Exercise: screening crystals that contain germanium for a chosen elastic constant C13

Among 13 crystals that contain germanium, which one has an elastic constant C13 of 50.63 GPa, within 5.00 GPa? I find out with PET-OMAD-S calculations in UPET, one crystal at a time.

Earlier calculations give the volume per atom for each candidate, as listed here.

| candidate | volume per atom (Å³) |
|---|---|
| TaWGe (P3m1) | 17.0 |
| Ge5C3 (P3m1) | 14.7 |
| Ge4PbTe2Se3 (R3m) | 24.7 |
| GePb5C4 (P3m1) | 20.5 |
| HfGeSnC (P3m1) | 19.2 |
| Si6GeC7 (R3m) | 10.6 |
| Ge7Sn3 (R3m) | 26.3 |
| SiGe4Sn (P3m1) | 24.1 |
| Ge2Sn2TeSe3 (P4/mmm) | 25.2 |
| GeSn2C (P3m1) | 21.6 |
| Ge2SeS3 (R-3m) | 19.5 |
| Cs2GeSnI6 (P4/m) | 42.3 |
| Ir6Si2Ge (P-6) | 14.1 |

For crystals that contain germanium, a larger volume per atom has mostly gone with a lower elastic constant C13 in earlier results, and this guides my choice.

1. Starting with Ge7Sn3, I find 29.86 GPa.
2. I need a higher value, so I go to a crystal with a smaller volume per atom. For SiGe4Sn, with 24.1 Å³, I get 34.76 GPa.
3. A straight line through the last two results puts the target at a volume per atom of about 17.0 Å³. Of the candidates left, TaWGe comes nearest (17.0 Å³), and it gives 133.23 GPa.
4. I draw a straight line through the last two points and read off a volume per atom of about 23.0 Å³. Among those left, GeSn2C (21.6 Å³) is nearest, and I get 51.80 GPa.

This is the crystal I was after, which ends the search.